The task is to find the pressure that brings the volume per atom of RuP2 (Pnnm) to 13.75 Å³, within 0.04 Å³, using PBEsol in ABINIT. The runs available to us cover 0, 4, 8 and 12 GPa, and nothing in between.

First we try 0 GPa, which gives 14.35 Å³. With the value too high, and given that pressure lowers the volume per atom, the next setting to try is 4 GPa. It gives 14.08 Å³. Drawing a straight line through these two points, the target falls at roughly 8.9 GPa. We go to 8 GPa, the closest setting we can use, and get 13.84 Å³. That went the right way but not far enough, so we go on to 12 GPa, which gives 13.62 Å³. Neither 8 GPa nor 12 GPa gets within the tolerance, even though 13.75 Å³ lies between their results and they are neighbouring settings. So no setting fits. 8 GPa is the nearer one at 13.84 Å³, and a straight-line estimate gives about 9.6 GPa.

Now lining up the runs in the order they were made gives the following table.

```
pressure (GPa),volume per atom (Å³)
0,14.35
4,14.08
8,13.84
12,13.62
```